Among 10 crystals that contain antimony, one with a mean nearest-neighbour distance of 2.40 Å (tolerance 0.02 Å) is wanted. Candidates are calculated singly with PBEsol in VASP 6.6.1.

The candidates and their known mean atomic masses are listed here.

| candidate | mean atomic mass (u) |
|---|---|
| Al3SbP2 (P3m1) | 44.11 |
| Ga3In2Sb5 (R3m) | 104.76 |
| Cu2SnSb (P-6m2) | 91.89 |
| In2Ag2Au3Sb3 (Pm) | 140.16 |
| Sr3SbN (Pm-3m) | 79.73 |
| K2Mg2SbAs (Imma) | 53.91 |
| BiSb3Te5Se (Imm2) | 129.12 |
| Al5In3Sb2As2P4 (Cm) | 62.29 |
| LuMn2Sb2 (P-3m1) | 105.67 |
| GdNiSb (half-Heusler) | 112.57 |

For crystals that contain antimony, earlier results link a higher mean atomic mass to a larger mean nearest-neighbour distance in most cases. This trend guides which candidate is tried next.

First, GdNiSb is calculated, giving a mean nearest-neighbour distance of 2.73 Å. Too high. The next candidate, Al5In3Sb2As2P4, has a lower mean atomic mass of 62.29 u and gives 2.46 Å. A straight line through the last two results puts the target at a mean atomic mass of about 51.12 u. Of the remaining candidates, K2Mg2SbAs comes nearest (53.91 u) and gives 3.01 Å. The result for K2Mg2SbAs moved away from the target, against the rule of thumb, so the mean atomic mass is not all that counts. Since the value is too high, we choose Al3SbP2, whose mean atomic mass is lower at 44.11 u. The result is 2.41 Å. With this result, the sought crystal is found and the search is complete.